The share of V replaced by Ta at which the density of V (bcc) equals 6.3 g/cm³ within 0.5 g/cm³ is sought. Calculations are carried out with PBEsol in VASP 6.6.1. No setting other than 0, 25, 50, 75 and 100 % can be used in a run.

The first run is made at 25 % and gives 9.8 g/cm³. As the value exceeds the target and the direction of change is not yet known, a further run at 50 % is carried out. It yields 12.5 g/cm³. The value moved away from the target. The setting is therefore changed in the opposite direction, to 0 %, where 6.5 g/cm³ is obtained. The target is thereby met within the tolerance, so no further runs are made.